For SnO (P4/nmm), we search for the biaxial strain in the (001) plane that gives a volume per atom of 18.32 Å³, within 0.04 Å³, using rVV10 as implemented in the unnamed plane-wave code. We compute this quantity only at -2, -1, 0, +1 and +2 %.

The search begins at -1 %, which yields 18.53 Å³.

The value so far is too high. Since stretching a crystal usually gives it more volume, the next run uses -2 %, which gives 18.34 Å³. The result meets the tolerance, and no further runs are needed.